For HfAl (Cmcm), the pressure is varied until the density equals 9.99 g/cm³ within 0.06 g/cm³. All runs use r2SCAN in GPAW. Calculations are possible at 0, 5, 10, 15 and 20 GPa and at no other setting.

A first run at 0 GPa gives 9.07 g/cm³. So far the result is too low. It is known that pressure raises the density. The next setting was therefore 10 GPa, which gave 9.72 g/cm³. A straight line through the last two runs reaches the target at about 14.2 GPa. The nearest available setting, 15 GPa, gives 10.01 g/cm³. The target of 9.99 g/cm³ is met within the tolerance. The search is complete after three runs.